The density of Ti2AlGa (P4/mmm) depends on the biaxial strain in the (001) plane. We look for the biaxial strain in the (001) plane at which it equals 4.93 g/cm³, within 0.01 g/cm³. All runs use MACE-MPA-0 in MACE. The calculations are limited to the settings 0, +0.75, +1.5 and +2.25 %.

Step 1: run at 0 %. The value is 5.02 g/cm³.

Physics helps here: stretching a crystal usually lowers its density. The current value is too high. So we move to +1.5 %. Its result is 4.96 g/cm³.

We draw a straight line through the last two results. It meets the target near +2.25 %. We run at +2.25 %, the closest setting, and get 4.93 g/cm³.

The value matches the target within the tolerance. The search is complete after three runs.